This search looked among 12 crystals that contain tungsten for one with a formation energy of -2.472 eV/atom, within 0.050 eV/atom. Candidates were calculated one after another using rev-vdW-DF2 in VASP 6.6.1. Values of the mean nearest-neighbour distance were available from earlier calculations for all candidates. They are collected in the table below.

| candidate | structure | mean nearest-neighbour distance (Å) |
|---|---|---|
| HgWSeO6 | P-42_1m | 1.8406 |
| ReWTe3S | P3m1 | 2.6210 |
| WSnTe3Se | P3m1 | 2.8221 |
| Zr2W2Te7Se | Pm | 2.7372 |
| TiWO5 | Pmc2_1 | 1.8035 |
| V2WMoTe8 | Pmm2 | 2.6932 |
| NbW3Se2S6 | Pm | 2.4533 |
| TaWP2I2 | P-6m2 | 2.6669 |
| Ta3WTe7Se | Pm | 2.7665 |
| PtWTe2S2 | P3m1 | 2.5788 |
| WMoSe4 | Pmma | 2.5416 |
| WGeSeS3 | P3m1 | 2.4479 |

Candidates were chosen using a trend seen in earlier results for crystals that contain tungsten, where a larger mean nearest-neighbour distance mostly came with a higher formation energy. NbW3Se2S6 was taken as the first candidate. Its formation energy was -0.790 eV/atom. To bring the value down, a smaller mean nearest-neighbour distance was needed. TiWO5, with a mean nearest-neighbour distance of 1.8035 Å, came next and gave -2.493 eV/atom. This crystal satisfied the target within the tolerance, and no further candidates were checked.